The task is to find a crystal with a density of 4.87 g/cm³, within 0.30 g/cm³. There are 13 crystals of four elements to choose from. We calculate them one by one with PET-MAD-S 1.6 in UPET 0.3.1. The known values of the mean atomic mass are these:

| candidate | mean atomic mass (u) |
|---|---|
| CuAuPd2Sn2 (P-3m1) | 118 |
| HgPb5Te3S3 (P3m1) | 143 |
| Ta2NbAl12W (Pmmm) | 60 |
| CsLaMoO5 (P4/nmm) | 56 |
| ZrTi3V2N6 (Pmm2) | 35 |
| Pb10Te5SeS4 (Cmmm) | 146 |
| InCuAgAu (P3m1) | 121 |
| SrAlGeH (P3m1) | 47 |
| TiVCN (R3m) | 31 |
| Al6SbAs3N2 (P3m1) | 45 |
| ZrVSnC (Pmm2) | 68 |
| Ta2W3CN4 (Amm2) | 98 |
| CdGe3Te2S2 (P4/mmm) | 81 |

We choose the next candidate with a rule from earlier results. For crystals of four elements, the density is mostly higher when the mean atomic mass is higher. First we calculate SrAlGeH. Its density is 4.03 g/cm³. Too low. We need a higher mean atomic mass, so we take Ta2NbAl12W (60 u). It gives 6.47 g/cm³. A linear estimate through the two most recent results gives a mean atomic mass of about 51 u. Of the candidates still available, CsLaMoO5 lies nearest at 56 u, and its result is 4.90 g/cm³. It is within the tolerance, so the search ends with this crystal.